We searched 11 sheets that contain sulfur for an electron affinity of 5.31 eV (within 0.07 eV). The electron affinity of each candidate was computed in turn with vdW-DF-cx in SIESTA 5.4.2. We used structures that had previously been relaxed with PBE+D3(BJ).

The following table collects the band gap for each candidate, as obtained in earlier calculations.

\begin{tabular}{lrr}
\hline
candidate & form & band gap (eV) \\
\hline
InS & turned 180°, S over a hollow & 1.383 \\
Hf2TiSnS8 & single layer & 0.593 \\
Ti2Sn3S10 & single layer & 0.864 \\
ZrHf3S8 & single layer & 1.085 \\
MoSeS & 2 layers & 0.922 \\
HfS2 & single layer & 1.146 \\
Sn2SeS3 & 3 layers & 1.152 \\
Ga3SeS2 & single layer & 2.348 \\
ZrHfS4 & 3 layers & 0.910 \\
WS2 & single layer & 1.965 \\
W2MoS6 & single layer & 1.857 \\
\hline
\end{tabular}

Among sheets that contain sulfur, a larger band gap has mostly gone together with a smaller electron affinity in earlier results. This trend guides which candidate we try next. We begin with ZrHf3S8, whose electron affinity comes out at 5.22 eV. Since the value is too low, the next candidate should have a smaller band gap. We chose MoSeS, with 0.922 eV, and found 3.76 eV. The rule of thumb fails for MoSeS, whose result moved away from the target. The band gap is clearly not all that counts, but we keep going. To bring the result up, we pick a crystal with a smaller band gap, namely Hf2TiSnS8 (0.593 eV), and obtain 5.81 eV. The last two results, joined by a straight line, suggest a band gap of about 0.673 eV. Among the remaining crystals, Ti2Sn3S10 with 0.864 eV is closest. Its result is 5.59 eV. To bring the result down, we pick a crystal with a larger band gap, namely ZrHfS4 (0.910 eV), and obtain 5.36 eV. That result lies within the tolerance, which makes this crystal the one sought. The search took five runs in total.